# Search over the strain along [001] under uniaxial stress for a target transverse strain of CoPt3 (Cu3Au type)

To locate the strain along [001] under uniaxial stress giving a transverse strain of 0.20 % (within 0.04 %) for CoPt3 (Cu3Au type), a series of PET-OMat-S calculations was run in UPET. The grid of settings comprised -1, -0.5, +0.5 and +1 % only.

The first run, at -1 %, gave 0.39 %.

Because a crystal that is stretched in one direction usually shrinks across it, and the result up to that point was too high, -0.5 % was chosen next. It gave 0.19 %.

With this result inside the tolerance, the search ended.

Interpolation between the runs placed exactly 0.20 % at about -0.525 %.